### Adjusting the biaxial strain in the (001) plane to reach a required volume per atom of LuYV2O8 (I-4m2)

The aim is to find the biaxial strain in the (001) plane that brings the volume per atom of LuYV2O8 (I-4m2) to 13.246 Å³, with a tolerance of 0.030 Å³. Runs were done with PBE in VASP 6.6.1. Only a fixed set of settings can be used for the runs, namely 0, +1, +2 and +3 %.

The first run, at +1 %, gives 13.451 Å³. The value so far is too high. Since stretching a crystal usually gives it more volume, the next run uses 0 %, which gives 13.258 Å³. This falls within the tolerance, so the search is complete after two runs.